The goal is a density of states near the Fermi level of 0.521 states/eV per atom for HfTaSe2S2 (single layer), within 0.008 states/eV per atom. We look for the biaxial strain in its plane that gives it. The runs use PBEsol in FLEUR MaX-R8.1. The structures were relaxed beforehand. That was done with r2SCAN. Nothing between the listed points is computed. The available settings are 0, +1.2, +2.4 and +4.8 %.

The first run is at 0 %. It gives 0.348 states/eV per atom. At the extreme setting used first, the computed value is too low. The remaining settings lie on a single side, and +2.4 % is taken next. It gives 0.414 states/eV per atom.

The value improved but has not reached the target. So we continue to +4.8 %, which gives 0.517 states/eV per atom. This is close enough to 0.521 states/eV per atom. We are done, after three runs.